For Mg4TeSe3 (Pm-3m), the biaxial strain in the (111) plane that gives a mean nearest-neighbour distance of 2.8031 Å, within 0.0030 Å, is sought here with PET-OMat-S in UPET. Calculations can be carried out only at the following settings: -2, -1, 0, +1 and +2 %.

The search starts at -1 %, which gives 2.8082 Å. Because stretching a crystal usually moves its atoms apart, a value that is too high indicates which side to search next. The choice is -2 %, giving 2.7954 Å. No setting meets the tolerance. The target of 2.8031 Å lies between the results for -2 % and -1 %, which are neighbouring settings, but neither result is close enough. The closest is -1 %, with 2.8082 Å. A straight line between the two results reaches the target at about -1.4 %.